**Adjustment of uniaxial strain along z to meet a volume per atom specification for GaN (zinc blende)**

Question: at which uniaxial strain along z does the volume per atom of GaN (zinc blende) reach 11.27 Å³, within 0.02 Å³? Calculations with PBEsol in the unnamed code are used to answer it. Only the following settings can be checked: -3, -2.5, -2, -1.5, -1, -0.5, 0, +0.5, +1, +1.5, +2.5 and +3 %.

At 0 %, the starting point, the result is 11.38 Å³. The value so far is too high. Since stretching a crystal usually gives it more volume, the next run moves to −1 %, which gives 11.26 Å³. This lies within tolerance of the target of 11.27 Å³, and the search ends after two runs.